# Finding a target density among crystals of space group Cmcm

Question: which of 13 crystals of space group Cmcm has a density of 10.567 g/cm³, within 0.400 g/cm³? The density is calculated with PBEsol in the unnamed plane-wave code, one candidate at a time. Known beforehand: the mean atomic mass of every candidate.

| candidate | mean atomic mass (u) |
|---|---|
| NiCu2 | 61.9 |
| Hf3Ni2Si3 | 92.1 |
| VC | 31.5 |
| AgBF4 | 32.4 |
| Ti3Ru | 61.2 |
| AgBi2 | 175.3 |
| NaMgPO3 | 21.0 |
| HfPb2 | 197.6 |
| KAg2I3 | 105.9 |
| FeCo2 | 57.9 |
| HfGe | 125.6 |
| TiB | 29.3 |
| Ta3Ru | 161.0 |

Earlier results for crystals of space group Cmcm show a trend. Those with a higher mean atomic mass mostly have a higher density. This guides the choice.

1. For FeCo2, the first candidate, the calculation gives 9.015 g/cm³.
2. The last result is too low. So a crystal with a higher mean atomic mass is next: NiCu2, with 61.9 u. It gives 9.387 g/cm³.
3. Too low. Next comes a crystal with a higher mean atomic mass, Hf3Ni2Si3 (92.1 u). Result: 10.290 g/cm³.

This is the crystal that was sought.